Finding the share of Cu replaced by Ag that gives AlNiCu3 (Cm) the wanted volume per atom

We looked for the share of Cu replaced by Ag at which the volume per atom of AlNiCu3 (Cm) comes to 16.20 Å³, give or take 0.20 Å³. All runs were done with MACE-MPA-0 in MACE. We only have calculations at 0, 33.3, 50, 83.3 and 100 %, so those are the settings to choose from.

We start at 83.3 %, which gives 15.58 Å³. This is too low. A single run can't tell us which way to move, so the next run is at 50 %, giving 14.26 Å³. A linear estimate from the last two runs points to about 99 %. We use 100 %, the closest setting available, and get 16.09 Å³. This lands within the tolerance around the target of 16.20 Å³, so no further runs are needed.